This section asks what pressure brings the band gap of Ba3ZnP2O (P4/mmm) to 1.429 eV. A tolerance of 0.010 eV applies, and the calculations use HLE17 in VASP. Before these calculations, all structures had been relaxed with HSE06. No settings other than 0, 1.5, 3 and 4.5 GPa can be run.

Starting at 1.5 GPa, the calculation returns 1.364 eV. Since the value is too low and one run gives no trend, a further run follows at 3 GPa. It gives 1.292 eV. Fitting a straight line through the last two runs suggests about 0.1 GPa. At 0 GPa, the nearest available setting, the value is 1.433 eV. The target of 1.429 eV is thus met within the tolerance. The search ends after three runs.

The complete sequence of runs is given in the table that follows.

| pressure (GPa) | band gap (eV) |
|---|---|
| 1.5 | 1.364 |
| 3 | 1.292 |
| 0 | 1.433 |